In this exercise, the Young's modulus of 14 crystals of space group Fm-3m is calculated one candidate at a time, using MACE-MPA-0 in MACE, until one comes within 8.0 GPa of 69.2 GPa.

Earlier calculations have already provided the volume per atom for all the candidates, which are listed here.

| candidate | volume per atom (Å³) |
|---|---|
| Cs2HfI6 | 48.3 |
| Li6FeCl8 | 18.5 |
| FeCu7 | 12.1 |
| Li6CdCl8 | 19.1 |
| K2TaI6 | 42.1 |
| BaSrZr2O6 | 15.1 |
| Ca2HfGeO6 | 12.2 |
| ZrNbPb2O6 | 14.3 |
| NaLaTa2O6 | 13.0 |
| KYSn2O6 | 13.5 |
| Ba2TlRuO6 | 15.2 |
| Ca6Sb2AsN | 27.2 |
| SrGe2PbO6 | 11.8 |
| Sr6SnPbO2 | 27.7 |

Among crystals of space group Fm-3m, a larger volume per atom has mostly gone with a lower Young's modulus in earlier results. This helps us decide which candidate to try.

Our first candidate, Ba2TlRuO6, gives 123.8 GPa. To bring the value down, we pick a crystal with a larger volume per atom: Ca6Sb2AsN, at 27.2 Å³. This gives 67.5 GPa. This crystal meets the requirement, so no further candidates need to be checked.